Question: at which biaxial strain in the (100) plane does the volume per atom of Si (Cmcm) reach 22.1 Å³, within 0.1 Å³? Answered by calculations with r2SCAN+rVV10 in the unnamed code. Runs can be made only at -3, -1.5, 0, +1.5 and +3 %.

The first run is at 0 % and gives 21.6 Å³.

The value so far is too low. Since stretching a crystal usually gives it more volume, the next setting is +1.5 %, on the side this indicates. It gives 22.1 Å³.

That meets the target of 22.1 Å³ within the tolerance, so no further run is needed.